Using PBE in VASP 6.6.1, we look for the biaxial strain in the (001) plane at which Ti2WMoC4 (C2/m) reaches a density of 8.205 g/cm³, allowing 0.020 g/cm³ either way. Only a fixed set of settings is available for runs, namely 0, +1, +2 and +3 %.

We start at +1 % and get 8.444 g/cm³. Running +2 % next gives 8.319 g/cm³. The choice of side comes from the fact that stretching a crystal usually lowers its density, and the value before it was too high. A linear estimate from the last two runs gives about +2.9 %. The nearest setting we can use is +3 %, and it gives 8.197 g/cm³. That meets the target: at +3 % we get 8.197 g/cm³, close enough to 8.205 g/cm³. It took three runs in total.